The task was to find which of 12 films that contain scandium had an electron affinity of 2.2 eV, within 0.1 eV. The electron affinity was calculated with HSE06 in VASP 6.6.1 for one candidate at a time. The atomic positions and cell shapes came from an earlier relaxation with r2SCAN. From earlier calculations, the band gap of every candidate was already known. These values are listed below.

```
candidate,crystal structure,film,band gap (eV)
Sc2AlIn3N6(010),C2/m,9.6 Å,1.2
ScAlN2(010),Pna2_1,13.7 Å,3.7
Sc5InN6(100),C2/m,6.8 Å,1.9
ScNiSb(110),half-Heusler,10.7 Å,0.3
Y4ScAs5(100),I4/m,9.0 Å,0.4
Sc3AlInN5(010),Imm2,6.7 Å,2.1
YScN2(100),P4/nmm,8.4 Å,0.8
Sc2GeTe4(100),I-4m2,8.8 Å,1.2
ScAl2GaO6(10-10),P-3m1,10.9 Å,4.0
ScOF(010),P2_1/c,7.7 Å,3.5
ScInO3(11-20),P3m1,10.1 Å,3.0
ScNbO4(001),P2/c,7.6 Å,4.3
```

Earlier results showed a trend for films that contain scandium: those with a larger band gap mostly had a smaller electron affinity. This guided which candidate was tried.

1. The first candidate was Sc2AlIn3N6(010), with a calculated electron affinity of 3.2 eV.
2. Because the result was too high, the search turned to a larger band gap. ScInO3(11-20), with a band gap of 3.0 eV, gave 2.2 eV.

This matched the target of 2.2 eV, and the search was stopped.